Aim: find the biaxial strain in the (100) plane at which Cd2SeS (Cm) has a volume per atom of 26.866 Å³, within 0.020 Å³, using MACE-MPA-0+D3(BJ) in MACE. Settings are limited to -1, -0.5, 0, +0.5 and +1 %.

A first run at 0 % yields 27.058 Å³. The value so far is too high. Since stretching a crystal usually gives it more volume, the next run uses −1 %, which gives 26.863 Å³. With this result inside the tolerance, the search is complete. Interpolation between the runs puts exactly 26.866 Å³ at about −0.985 %.